Finding the pressure that gives W4TeSe4S3 (P3m1) a chosen lattice parameter a

Using r2SCAN+D3(BJ) in GPAW 26.7.0, we search for the pressure at which the lattice parameter a of W4TeSe4S3 (P3m1) comes to 3.2600 Å, allowing a deviation of 0.0009 Å. We can run the calculation only at 0, 0.5, 1, 1.5 and 2 GPa.

At 0 GPa, the starting point, the calculation yields 3.2720 Å. So far the value is too high. Given that pressure usually shortens the lattice parameters, the search turns to 0.5 GPa, where the calculation yields 3.2670 Å. The last two runs, joined by a straight line, point to roughly 1.20 GPa. We choose 1 GPa, the nearest available setting, and find 3.2622 Å. The previous step moves toward the target but stops short of it. A run further on, at 1.5 GPa, returns 3.2575 Å. Between the neighbouring settings 1 GPa and 1.5 GPa the result passes the target of 3.2600 Å, but neither of them lands within the tolerance. The nearest result belongs to 1 GPa and equals 3.2622 Å. A straight line through both results meets the target at roughly 1.23 GPa.